Reaching a target density in HfSe2 (CdI2 type) by adjusting the biaxial strain in the (0001) plane

Which biaxial strain in the (0001) plane gives HfSe2 (CdI2 type) a density of 7.74 g/cm³, within 0.02 g/cm³? Calculations with r2SCAN+rVV10, carried out in VASP 6.6.1, settle this. Calculations are available only at -3, -2, -1 and 0 %.

The search begins at 0 %, which yields 7.39 g/cm³.

So far the value is too low. The relevant fact is that stretching a crystal usually lowers its density. Accordingly, −2 % is tried next. Its result is 7.63 g/cm³.

A linear estimate based on the two most recent runs gives about −2.9 %. The nearest setting available is −3 %, and the result there is 7.75 g/cm³.

This meets the target of 7.74 g/cm³ within the tolerance. Three runs were needed in total.